At what biaxial strain in the (0001) plane does the volume per atom of CuPt (P3m1) come to 14.118 Å³, within 0.020 Å³? This is answered by calculations with CHGNet 0.3.0, carried out in the chgnet package. Within this data set, results can only be looked up at 0, +0.75, +1.5 and +2.25 %.

A first run is made at 0 %. It gives 14.007 Å³. At this point the value is too low. The search continues on the side given by the fact that stretching a crystal usually gives it more volume, which leads to +1.5 % and a result of 14.210 Å³. Drawing a straight line through the last two results puts the target near +0.82 %. The closest setting that can be used is +0.75 %, and it gives 14.108 Å³. The result is within the tolerance, so the search stops here.